# Finding the biaxial strain in the plane normal to [001] that gives PbI2 (CdI2 type) a chosen band gap

We want to find the biaxial strain in the plane normal to [001] at which PbI2 (CdI2 type) has a band gap of 2.40 eV, within 0.02 eV. To find it, we use calculations with r2SCAN+rVV10, carried out in the unnamed code. Calculations are available only at the following settings: -4.79, -4.2, 0, +0.91, +3.91 and +4.47 %.

At 0 %, the first calculation gives 2.58 eV. Too high, then. One result alone does not show the direction, so the next run is at +4.47 %. The result is 2.35 eV. A straight line through the last two runs reaches the target at about +3.50 %. The nearest available setting is +3.91 %, which gives 2.39 eV. This lies close enough to the target, and we stop here.